# A search through crystals of space group R-3c for a wanted value of band gap

Problem: among 12 crystals of space group R-3c, find one with a band gap within 0.20 eV of 6.16 eV. Method: PBEsol+D3, in SIESTA, calculating one candidate after another.

From earlier calculations we already know the volume per atom of every candidate. These values are collected in the following table.

```json
[
  {"candidate": "BaCO3", "volume per atom (Å³)": 16.40},
  {"candidate": "CdCO3", "volume per atom (Å³)": 11.20},
  {"candidate": "CaCO3", "volume per atom (Å³)": 12.00},
  {"candidate": "In2O3", "volume per atom (Å³)": 12.85},
  {"candidate": "SrCO3", "volume per atom (Å³)": 14.06},
  {"candidate": "LiBiO3", "volume per atom (Å³)": 12.16},
  {"candidate": "LaAlS3", "volume per atom (Å³)": 20.03},
  {"candidate": "MgCO3", "volume per atom (Å³)": 9.23},
  {"candidate": "KBiO3", "volume per atom (Å³)": 15.05},
  {"candidate": "Lu2S3", "volume per atom (Å³)": 22.68},
  {"candidate": "LaAlO3", "volume per atom (Å³)": 10.70},
  {"candidate": "Al2O3", "volume per atom (Å³)": 8.54}
]
```

Earlier calculations on crystals of space group R-3c show that the band gap mostly decreases as the volume per atom increases. This rule, which we apply only to crystals of space group R-3c, guides the choice. A calculation for LiBiO3 comes first and yields 0.44 eV. This is too low, so we turn to a crystal with a smaller volume per atom: Al2O3, with 8.54 Å³. It gives 6.03 eV. That matches the target of 6.16 eV, and the search is complete.